Which strain along [001] under uniaxial stress gives BaZr2PbO6 (P4/mmm) the wanted minimum direct gap

Finding the strain along [001] under uniaxial stress at which the minimum direct gap of BaZr2PbO6 (P4/mmm) is 4.859 eV, within 0.010 eV, took several HSE06@PBE calculations in GPAW, which I describe below. I should add that the structures used here had already been relaxed with PBEsol. The settings open to us are -1.6, -0.8, 0, +0.8 and +1.6 %, and no other values can be run.

My starting point was -1.6 %, and the result there was 4.980 eV. With the first run at the very end of the range and its value too high, there was just one direction left to go. -0.8 % came next and gave 4.926 eV.

A linear estimate from the last two runs gives roughly +0.19 %, and since 0 % is the nearest available setting, I ran that and obtained 4.864 eV. Since this lies within the tolerance, the search was complete after three runs.